### Matching a target Fermi velocity among crystals of the Cu3Au type

We search 11 crystals of the Cu3Au type for one with a Fermi velocity of 2.52 ×10⁵ m/s within 0.10 ×10⁵ m/s, calculating the Fermi velocity with PBEsol in FLEUR for one candidate at a time. All crystal structures are relaxed beforehand with PBE.

The following table gives the mean atomic mass of each candidate, available before the search.

```json
[
  {"candidate": "Pd3Pt", "mean atomic mass (u)": 128.6},
  {"candidate": "Ni3Sn", "mean atomic mass (u)": 73.7},
  {"candidate": "Ni3Ge", "mean atomic mass (u)": 62.2},
  {"candidate": "FeIr3", "mean atomic mass (u)": 158.1},
  {"candidate": "Pt3Sn", "mean atomic mass (u)": 176.0},
  {"candidate": "TaRu3", "mean atomic mass (u)": 121.0},
  {"candidate": "TaMo3", "mean atomic mass (u)": 117.2},
  {"candidate": "MgCd3", "mean atomic mass (u)": 90.4},
  {"candidate": "Ni3Si", "mean atomic mass (u)": 51.0},
  {"candidate": "Ni3Au", "mean atomic mass (u)": 93.3},
  {"candidate": "Ni3Pd", "mean atomic mass (u)": 70.6}
]
```

For crystals of the Cu3Au type, earlier results link a higher mean atomic mass to a higher Fermi velocity in most cases, which directs the search. The first candidate, Pd3Pt, gives 2.67 ×10⁵ m/s. To bring the value down, we select TaRu3, whose mean atomic mass of 121.0 u is lower, and obtain 4.67 ×10⁵ m/s. The calculation for TaRu3 runs against the rule of thumb and moves away from the target, so factors besides mean atomic mass play a role. We continue. To bring the value down, we select MgCd3, whose mean atomic mass of 90.4 u is lower, and obtain 11.87 ×10⁵ m/s. With MgCd3, the result moves the wrong way, against the rule of thumb. This means mean atomic mass does not account for everything, and we go on with the search. Being above the target, this points to a crystal with a lower mean atomic mass, and Ni3Ge, at 62.2 u, yields 1.58 ×10⁵ m/s. A linear estimate from the last two points suggests a mean atomic mass near 64.8 u. The closest remaining candidate is Ni3Pd, at 70.6 u, giving 2.54 ×10⁵ m/s. With this result, the search finds the crystal that matches the target of 2.52 ×10⁵ m/s.